Problem: find the biaxial strain in the (010) plane for which the calculated strain normal to the plane of Si2GeO6 (C222) lies within 0.300 % of 1.435 %. Method: PBE+D3(BJ), in CP2K 2026.2. Only the following settings are available for runs: -2, -1, +1 and +2 %.

Starting at +2 %, we find -2.566 %.

Because a crystal that is stretched in a plane usually gets thinner across it, a result that is too low points toward -1 %. Running at -1 %, we obtain 1.252 %. Since this is within the tolerance, the search is finished after two runs.